Target: a lattice parameter c of 4.20 Å for Ba2ZrTiO6 (Pmm2), within 0.01 Å. Variable: pressure. Method: MACE-MPA-0 in MACE. The calculations can be done at 0, 3, 6 and 9 GPa and at no other setting.

Start at 0 GPa. Result: 4.24 Å.

Because pressure usually shortens the lattice parameters and the current value is too high, the next setting to try is 3 GPa. This yields 4.20 Å. This lies within the tolerance. The search ends.